The task is to find, among 13 crystals of space group Cc, a crystal whose minimum direct gap is 1.48 eV, within 0.10 eV. Each candidate is calculated in turn with PBE as implemented in VASP. The following table gives the mean atomic mass, which is known for all candidates.

| candidate | mean atomic mass (u) |
|---|---|
| B3SbP2 | 36 |
| YMg2NbO6 | 33 |
| ScInTe3 | 109 |
| Mg2HfGeO6 | 40 |
| Si2PbN4 | 46 |
| HfWO5 | 63 |
| Au2SiS3 | 86 |
| Ca2YNbO6 | 36 |
| GaInTe3 | 113 |
| SiSnN2O | 38 |
| Au2SnS3 | 101 |
| AlIn2As3 | 80 |
| TiSiO4 | 23 |

The choice of the next candidate follows a tendency seen in earlier results for crystals of space group Cc, where a higher mean atomic mass mostly goes with a smaller minimum direct gap. A first calculation for GaInTe3 yields 0.88 eV. Because this is too low, the search moves to Au2SnS3, a crystal with a lower mean atomic mass of 101 u. Its result is 1.24 eV. A straight line through the last two results puts the target at a mean atomic mass of about 93 u. Of the crystals left, Au2SiS3 comes nearest, with 86 u, and gives 1.51 eV. With this result, the crystal sought has been found, after three runs in total.